Matching a set volume per atom for AlGaNiRu (P4mm) by varying the biaxial strain in the (001) plane

Runs with PBEsol in Quantum ESPRESSO are used to determine the biaxial strain in the (001) plane at which AlGaNiRu (P4mm) has a volume per atom of 12.473 Å³, within 0.020 Å³. Calculations are available only at -3, -2, -1 and 0 %.

A first run at 0 % yields 12.606 Å³.

At this stage the result is too high. It is known that stretching a crystal usually gives it more volume, so the search moved to -2 %, which gave 12.339 Å³.

The last two runs, joined by a straight line, reach the target at approximately -1.0 %. The next run is therefore at -1 %, which gives 12.469 Å³.

This meets the target within the tolerance, so the search is complete after three runs.